For Hf2CdAg (P4mm), the biaxial strain in the (001) plane is sought at which the mean nearest-neighbour distance comes to 2.9837 Å, with a tolerance of 0.0001 Å. Each run is a PBE calculation in Quantum ESPRESSO. Calculations are available only at -1.5, 0, +1.5 and +3 %.

The initial run is made at 0 % and gives 2.9884 Å. A value above the target after one run leaves the direction open, so the next run is placed at +1.5 %. The result is 2.9837 Å. The value falls within the tolerance, which ends the search after two runs.